## Search over biaxial strain in the (001) plane for the mean nearest-neighbour distance of PbZrO3 (Amm2)

Question: at which biaxial strain in the (001) plane does the mean nearest-neighbour distance of PbZrO3 (Amm2) reach 2.0894 Å, within 0.0010 Å? The answer is obtained from PBEsol calculations in VASP. Calculations are available only at -1.6, -0.8, 0, +0.8 and +1.6 %.

Run 1: 0 %, result 2.0970 Å. It is known that stretching a crystal usually moves its atoms apart. As the value so far is too high, the search continued with -0.8 %. The result was 2.0920 Å.

A further step in the same direction, to -1.6 %, gives 2.0869 Å. The target 2.0894 Å lies between the results for -1.6 % and -0.8 %, which are adjacent settings. Neither is within the tolerance. Of the two, -1.6 % is closer (2.0869 Å). A straight line between them gives about -1.21 % for the target.

Below, each run described above appears in the order it was made.

```json
[
  {"strain (%)": 0, "mean nearest-neighbour distance (Å)": 2.0970},
  {"strain (%)": -0.8, "mean nearest-neighbour distance (Å)": 2.0920},
  {"strain (%)": -1.6, "mean nearest-neighbour distance (Å)": 2.0869}
]
```